Question for this entry: at which biaxial strain in the (100) plane does the density of Zn5CdS6 (Cm) come to 4.057 g/cm³ (within 0.006 g/cm³)? I answer it with PET-OMat-S runs in UPET. The settings open to me are 0, +0.8, +1.6 and +2.4 %, and nothing else.

First setting tried: 0 %. Result: 4.136 g/cm³. Result is too high. From physics, stretching a crystal usually lowers its density. Next I ran +1.6 %, and it gave 4.058 g/cm³. Good enough: the result is within tolerance, and I made two runs in total.